# Choosing the pressure for a desired mean nearest-neighbour distance in LiGeBO4 (I-4)

Using rev-vdW-DF2 as run in CP2K 2026.2, calculations are performed for LiGeBO4 (I-4) at several values of the pressure until its mean nearest-neighbour distance lies within 0.001 Å of 1.590 Å. The calculations are possible at the settings 0, 1.5, 3 and 6 GPa and at no others.

The initial run is made at 0 GPa and gives 1.600 Å. Pressure usually brings the atoms closer together, as is known from physics. With the current value too high, this fixes the side on which the next setting lies, and 3 GPa was therefore run. Its result was 1.590 Å. The value now agrees with the target of 1.590 Å within the tolerance, and the search is complete after two runs.